### Locating a crystal with a given density among crystals of three elements

Among 14 crystals of three elements, we look for one with a density of 2.801 g/cm³, within 0.300 g/cm³. Each candidate is calculated in turn, using SevenNet-l3i5 in SevenNet. For each candidate the mean atomic mass is known in advance, as shown in the following table.

| candidate | structure | mean atomic mass (u) |
|---|---|---|
| InBN2 | R3m | 38.4 |
| CrMoN2 | P-3m1 | 44.0 |
| Li2InPd | F-43m | 58.8 |
| Ti2S2O | P-6m2 | 35.2 |
| CaSO4 | Cmcm | 22.7 |
| Hf2NbN3 | Immm | 82.0 |
| Al4GaSb5 | Imm2 | 78.6 |
| Be2Cd3Te5 | R3m | 99.3 |
| Hf3InN4 | Pm-3m | 88.3 |
| VWC2 | P-6m2 | 64.7 |
| Ca2RuO4 | I4/mmm | 35.0 |
| NaNbO3 | R-3 | 32.8 |
| Mg4Cd3O7 | C2/m | 39.0 |
| RuPbO3 | P6_3/mmc | 71.3 |

We choose with a rule drawn from earlier results for crystals of three elements: a higher mean atomic mass mostly means a higher density.

We start with Hf2NbN3, whose density comes out as 11.857 g/cm³. The value exceeds the target, so we turn to a crystal with a lower mean atomic mass. For CaSO4, at 22.7 u, the result is 2.850 g/cm³. That matches 2.801 g/cm³ within the tolerance, so this crystal is the one sought, found after two runs.